## Finding a crystal with a target transverse speed of sound among crystals with the rock-salt structure

Which of 12 crystals with the rock-salt structure has a transverse speed of sound of 5.9 km/s, within 0.1 km/s? We calculate the transverse speed of sound of one candidate at a time with PET-OMat-S in UPET 0.3.1. Earlier calculations already give the mean nearest-neighbour distance of each candidate, listed below.

| candidate | mean nearest-neighbour distance (Å) |
|---|---|
| GeTe | 3.0005 |
| PbBi | 3.2558 |
| YAs | 2.9151 |
| SnAs | 2.8983 |
| TaN | 2.2094 |
| TbO | 2.4240 |
| MgO | 2.1283 |
| ScSe | 2.7408 |
| ZnO | 2.1703 |
| CsF | 3.0590 |
| TmN | 2.4062 |
| GaN | 2.1377 |

Earlier results for crystals with the rock-salt structure show that those with a larger mean nearest-neighbour distance mostly have a lower transverse speed of sound. This trend guides the choice of candidates.

The search starts with TmN. Its transverse speed of sound is 3.5 km/s. That is too low, so we pick a crystal with a smaller mean nearest-neighbour distance: MgO, with 2.1283 Å. It gives 5.8 km/s. That matches the target of 5.9 km/s, and the search ends after two runs.